I want to find the biaxial strain in the (0001) plane at which InAgO2 (R-3m) has a strain normal to the plane of -0.611 %, within 0.060 %. For this, I run PBEsol calculations in GPAW. My calculations are restricted to the settings -1, -0.5, +0.5 and +1 %, so I cannot evaluate any value in between.

Run 1 is at +0.5 %. It gives -0.286 %. The last run left the value too high. Given that a crystal that is stretched in a plane usually gets thinner across it, the next setting should be +1 %. With it I get -0.572 %. With this the target is met, and I close the search after two runs.